**Finding the pressure that gives PtMo3 (Pm-3n) the wanted density**

The task here is to find the pressure at which PtMo3 (Pm-3n) has a density of 12.76 g/cm³, allowing 0.05 g/cm³ either way. The calculations use EAM in LAMMPS 22 Jul 2025. I can only run the calculation at the following settings: 0, 5, 10 and 20 GPa.

I begin at 0 GPa, which gives 12.50 g/cm³.

My result is too low at this point. Since pressure raises the density, the next setting should be 10 GPa. It gives 12.97 g/cm³.

Fitting a straight line through the two latest runs, I estimate 5.5 GPa. At 5 GPa, the closest setting available, the value is 12.74 g/cm³.

This is within the tolerance, so the search ends here.